# Control of the volume per atom of TaAlGe2O6 (Fm-3m) through the pressure

The aim was a volume per atom of 11.410 Å³ for TaAlGe2O6 (Fm-3m), within 0.020 Å³, by varying the pressure. Calculations used PET-OMat-S in UPET 0.3.1. Only 0, 2.5, 5 and 7.5 GPa are available as settings for the runs.

The run at 0 GPa gives 11.552 Å³. It is known that pressure lowers the volume per atom. The result so far was too high, so the next setting was 5 GPa. This gave 11.253 Å³. A straight line through the last two runs reaches the target at about 2.4 GPa. The nearest available setting is 2.5 GPa, which gives 11.397 Å³. The target was 11.410 Å³, and this result is within the tolerance. The search ended after three runs.

The table below lists all runs in the order in which they were made.

```
pressure (GPa)	volume per atom (Å³)
0	11.552
5	11.253
2.5	11.397
```